# Finding the biaxial strain in the (0001) plane at which Hf2Ta2NbC5 (R-3m) has a given mean nearest-neighbour distance

Find the biaxial strain in the (0001) plane for which the mean nearest-neighbour distance of Hf2Ta2NbC5 (R-3m) equals 2.2710 Å, within 0.0020 Å. The calculations use SevenNet-l3i5 and run in SevenNet 0.13.0. Only the following settings can be computed: -2, -1, 0, +1 and +2 %.

Start with 0 %. The calculation returns 2.2635 Å. We have a value that is too low. It is known that stretching a crystal usually moves its atoms apart. This points to +2 % as the next setting. That run gives 2.2811 Å.

By a linear estimate, the target is reached at about +0.9 %. We take +1 %, the nearest setting. The run gives 2.2721 Å. This is within the tolerance, so the search ends.

Here are the runs from this exercise, listed in the order they were made.

| strain (%) | mean nearest-neighbour distance (Å) |
|---|---|
| 0 | 2.2635 |
| 2 | 2.2811 |
| 1 | 2.2721 |